Finding the biaxial strain in the (0001) plane that gives Al5GaP6 (P31m) a chosen maximum zone-centre phonon frequency without LO shift

For Al5GaP6 (P31m), the question is which biaxial strain in the (0001) plane gives a maximum zone-centre phonon frequency without LO shift of 447 cm⁻¹ within 2 cm⁻¹. It is answered with PET-MAD-S 1.6 calculations, run in UPET 0.3.1. Only the settings -1.6, -0.8, 0, +0.8 and +1.6 % are available for runs.

The search starts at 0 %, with a result of 436 cm⁻¹. This is too low. With only one run, the direction is not yet known, so a second run is made at -1.6 %. It gives 456 cm⁻¹. Following a straight line through the last two runs, the target lies near -0.88 %. The next run uses -0.8 %, the nearest setting, and gives 446 cm⁻¹. The target, 447 cm⁻¹, is reached within the tolerance, so the search ends.